# Finding the number of layers at which WSe2 (P6_3/mmc) reaches a target band gap

Calculations with r2SCAN+rVV10 in VASP were used to determine the number of layers at which WSe2 (P6_3/mmc) attains a band gap of 1.430 eV, within 0.020 eV. Structural relaxation had been carried out beforehand with rVV10. Within this study, runs can be made at 1, 2, 3 and 5 layers and at no other setting.

At 3 layers, the initial calculation yields 1.269 eV. The value falls short of the target, and with a single run the direction is unknown. At 5 layers, a second calculation gives 1.171 eV. The last step went the wrong way, so the next run was made on the other side, at 1 layer. It gives 1.607 eV. The runs at 1 layer and 3 layers bracket the target. An intermediate run at 2 layers gives 1.444 eV. The result agrees with the target of 1.430 eV within the tolerance, so the search stopped here.